We look for the share of P replaced by Sb that brings the density of GaP (zinc blende) to 4.148 g/cm³, within 0.070 g/cm³, using PBEsol calculations in the unnamed plane-wave code. Only the settings 0, 12.5, 50, 87.5 and 100 % are available for runs.

The search starts at 100 %, which gives 5.572 g/cm³. Since the first run sat at one end of the range and came out too high, only the settings on the opposite side are left. 50 % is next and gives 5.043 g/cm³. Right direction, too short a step. Going further, to 12.5 %, gives 4.413 g/cm³. Not far enough yet. At 0 %, further in the same direction, the result is 4.158 g/cm³. That is within the tolerance. The search stops here, after four runs.